Which strain along [010] under uniaxial stress brings CoNi2Si6 (Immm) to the wanted transverse strain?

Our target is a transverse strain of -0.60 % for CoNi2Si6 (Immm), within 0.06 %. We vary the strain along [010] under uniaxial stress and calculate each setting with PET-MAD-S 1.6 in UPET. We restrict the search to -2, -1, +1 and +2 %, since the setup allows runs at these settings only.

We begin with a run at +1 %, which gives -0.29 %. The current value is too high, and a crystal that is stretched in one direction usually shrinks across it. The next run therefore uses +2 % and returns -0.57 %. This falls within the tolerance, which completes the search in two runs.